# Finding the biaxial strain in the (001) plane that gives Si2Ge3SnN8 (Pm) a target minimum direct gap

For Si2Ge3SnN8 (Pm), find the biaxial strain in the (001) plane that gives a minimum direct gap of 1.92 eV, to within 0.01 eV. You compute each setting with PBEsol in VASP. You can run the calculation only at 0, +1, +2 and +3 %.

You start at 0 % and obtain 2.15 eV. The first value is too high, and the setting behind it already lies at the edge of the range. The remaining candidates all lie on one side, and +1 % comes next. It yields 2.09 eV. A straight line through the two latest points meets the target at roughly +3.8 %. At +3 %, the nearest setting, the result is 1.92 eV. This lies within the tolerance, so the search stops.

The table below lists every run described above, in the order in which they were made.

| strain (%) | minimum direct gap (eV) |
|---|---|
| 0 | 2.15 |
| 1 | 2.09 |
| 3 | 1.92 |